The volume per atom of ErNiSb (half-Heusler) depends on the biaxial strain in the (001) plane, and MACE-MPA-0 runs in MACE 0.3.16 are used to find where it reaches 20.654 Å³, within 0.030 Å³. The set of permitted settings is limited to -2.25, -1.5, -0.75 and 0 %.

The first run, at 0 %, gives 21.117 Å³. -0.75 % is chosen next because the value is too high and stretching a crystal usually gives it more volume. The calculation returns 20.885 Å³. A straight line through the last two runs reaches the target at about -1.50 %. The nearest available setting is -1.5 %, which gives 20.657 Å³. The result matches the target 20.654 Å³ within the tolerance, so no further runs are needed.